### Screening of crystals of space group Cm for a target volume per atom

Which of 10 crystals of space group Cm has a volume per atom of 13.8 Å³, within 0.5 Å³? Candidates are calculated one after another with PBE, run in VASP 6.6.1.

For guidance, the already known mean atomic mass of every candidate is tabulated below.

```
candidate	mean atomic mass (u)
MgCoGe2N4	35.57
TaNb2AsP2	83.94
CsCuH4SO5	26.05
Mn3Al10Ga2	38.27
Bi3SbPClO4	87.91
Al3Ga2Sb2As3	68.87
InNi3Sn3	92.43
Nb3Te5Se	110.63
MgZn2CuO4	35.33
Mg3BeO4	18.24
```

Earlier results for crystals of space group Cm show that those with a higher mean atomic mass mostly have a larger volume per atom. This was used to guide the choice.

Mg3BeO4 is calculated first. Its volume per atom comes out as 10.8 Å³. The value lies below the target. A higher mean atomic mass is therefore sought, and MgCoGe2N4, at 35.57 u, gives 13.5 Å³. The target is met by MgCoGe2N4, at 13.5 Å³. The search ends after two runs.